# Finding the pressure that gives CuAgCl2 (R3m) a chosen band gap

Which pressure gives CuAgCl2 (R3m) a band gap of 0.45 eV, within 0.01 eV? We find out by calculation with revPBE in FLEUR. These calculations use structures that were relaxed with PBE. Only the settings 0, 1.5, 3 and 6 GPa are open to us.

The first run, at 3 GPa, gives 0.48 eV.

We are above the target. To learn the direction, a second run is needed. At 6 GPa it gives 0.59 eV.

A straight line through the last two runs reaches the target at about 2.2 GPa. The nearest available setting is 1.5 GPa. It gives 0.45 eV.

This falls within the tolerance. No further runs are needed.